Target: a maximum zone-centre phonon frequency without LO shift of 329 cm⁻¹, tolerance 7 cm⁻¹, among 11 crystals that contain sulfur. The calculations use r2SCAN in VASP 6.6.1 and treat one candidate at a time. The volume per atom of each candidate is known from earlier calculations and appears below.

| candidate | volume per atom (Å³) |
|---|---|
| TlSbS2 (R-3m) | 25.921 |
| KLuS2 (R-3m) | 24.755 |
| Cd2TeS (P-4m2) | 30.134 |
| Ga2Cu2TeS3 (C2) | 20.573 |
| Hg2TeS (R3m) | 30.751 |
| CrCuS2 (R3m) | 16.331 |
| MgSn2Se2S (P-3m1) | 24.318 |
| Rb2S (antifluorite) | 39.150 |
| MgHgS2 (R3m) | 24.291 |
| GaInAu2S4 (I-4) | 22.590 |
| Be4CdSe3S2 (I-4m2) | 18.014 |

Earlier results on crystals that contain sulfur guide the selection. Where the volume per atom is larger, the maximum zone-centre phonon frequency without LO shift is mostly lower. We start with CrCuS2. Its maximum zone-centre phonon frequency without LO shift comes out as 409 cm⁻¹. The value is too high. Next comes Ga2Cu2TeS3, with a larger volume per atom of 20.573 Å³, and it gives 337 cm⁻¹. The linear estimate from the last two results is a volume per atom of about 21.044 Å³. The nearest remaining candidate is GaInAu2S4, at 22.590 Å³, which gives 336 cm⁻¹. This crystal meets the target of 329 cm⁻¹. The search ends after three runs.